The task is to locate the pressure for which the lattice parameter c of CuPt (P4/mmm) equals 3.620 Å, with a tolerance of 0.003 Å. All runs use PBE in GPAW. Because the runs were restricted to 0, 1.5, 3, 4.5 and 6 GPa, intermediate settings are not considered here.

Starting at 0 GPa, the calculation returns 3.632 Å. It is known that pressure usually shortens the lattice parameters. With the current value too high, the search therefore continues at 3 GPa, where the result is 3.605 Å. The last two runs, joined by a straight line, point to roughly 1.3 GPa. Since 1.5 GPa is the nearest setting available, it is calculated next and gives 3.618 Å. That value is acceptable, and the search is complete.